Screening crystals of space group C2/m for a target formation energy

This search aimed to find, among 9 crystals of space group C2/m, one whose formation energy came within 0.070 eV/atom of −2.031 eV/atom. Each candidate was calculated in turn with PBEsol using VASP.

Values of the mean nearest-neighbour distance for all candidates came from earlier calculations and are shown below.

<table>
<tr><th>candidate</th><th>mean nearest-neighbour distance (Å)</th></tr>
<tr><td>Y2Al3InN6</td><td>2.15</td></tr>
<tr><td>ZrTa2Ga9</td><td>2.67</td></tr>
<tr><td>HfTa3C2</td><td>2.19</td></tr>
<tr><td>Mn2Fe3</td><td>2.39</td></tr>
<tr><td>Ga2In2SiO8</td><td>1.85</td></tr>
<tr><td>Bi2Sb2Te3Se3</td><td>2.89</td></tr>
<tr><td>Li2ZnGeO4</td><td>1.97</td></tr>
<tr><td>Hf2In2O7</td><td>1.98</td></tr>
<tr><td>Co3RuSi8</td><td>2.31</td></tr>
</table>

Among crystals of space group C2/m, earlier results had shown that a larger mean nearest-neighbour distance was mostly accompanied by a higher formation energy. I used this to choose the next candidate.

1. The first candidate was HfTa3C2, whose formation energy came out as −0.645 eV/atom.
2. The result was too high. A candidate with a smaller mean nearest-neighbour distance was therefore chosen, Ga2In2SiO8 at 1.85 Å, and it gave −1.983 eV/atom.

With this result the crystal being looked for had been found, after two runs.